Calculations with MACE-MPA-0+D3(BJ) in MACE 0.3.16 are used to determine the number of layers at which the mean nearest-neighbour distance of NiBr2 (R-3m) equals 2.5249 Å, within a tolerance of 0.0007 Å. The setup permits calculations at 1, 2, 3 and 4 layers, and no other values can be chosen.

The first run, at 1 layer, gives 2.5423 Å. An initial value above the target, obtained at the limit of the range, left settings on only one side to try. Next was 3 layers: 2.5271 Å.

The direction is correct, yet the step was too small. We proceed to 4 layers and obtain 2.5253 Å. This agrees with the target of 2.5249 Å within the tolerance, which concludes the search after three runs.